### Sb2Te2Se (single layer): biaxial strain in its plane required for a given mean nearest-neighbour distance

The question was at which biaxial strain in its plane the mean nearest-neighbour distance of Sb2Te2Se (single layer) would be 2.980 Å, with a tolerance of 0.001 Å. It was answered by runs with PBE in VASP. The runs were restricted to the following settings: 0, +0.5, +1 and +2 %.

The first run, at 0 %, gave 2.975 Å.

It was known that stretching a crystal usually moves its atoms apart. As the value was too low, +1 % was chosen next, and it gave 2.985 Å.

The straight line through the two most recent results crossed the target near +0.50 %. At +0.5 %, the nearest available setting, the result was 2.980 Å.

This was within the tolerance, and the search ended.